## Screening crystals of four elements by effective electron mass

Which of 13 crystals of four elements reaches an effective electron mass of 2.180 mₑ, within 0.080 mₑ? We answer by computing candidates in turn with mBJ in VASP 6.6.1. The geometries come from an earlier relaxation with PBEsol. The following table lists the band gap of every candidate from earlier calculations.

| candidate | structure | band gap (eV) |
|---|---|---|
| LaScNb2O8 | I-4 | 4.226 |
| Zn5TeSe3S | Imm2 | 2.416 |
| ScHf2AgO6 | I-42m | 3.436 |
| GaIn2AsP2 | Imm2 | 1.554 |
| Ba2SrTi3O9 | Amm2 | 2.957 |
| SiGeAs2O | P2_1 | 1.220 |
| K4AgAuAs2 | C2/m | 1.877 |
| Mg2HfSiO6 | R3 | 6.935 |
| Mg2ZnCdSe4 | R-3m | 1.599 |
| HfTiGe2O6 | I4mm | 2.328 |
| YScAlN3 | I4mm | 1.279 |
| ScInBi2O6 | R-3 | 3.659 |
| Sr2HfSnO6 | C2/m | 5.576 |

Previous results on crystals of four elements indicate that the effective electron mass is mostly larger where the band gap is larger. The search relies on this trend.

The search begins with Ba2SrTi3O9. Its effective electron mass is 0.907 mₑ. This falls short of the target. The next candidate has a larger band gap. We choose LaScNb2O8, with 4.226 eV, which yields 6.088 mₑ. By a linear estimate, the target corresponds to a band gap of about 3.269 eV. ScHf2AgO6, at 3.436 eV, is the nearest remaining choice. It yields 2.165 mₑ. It matches 2.180 mₑ within the tolerance. The search ends after three runs.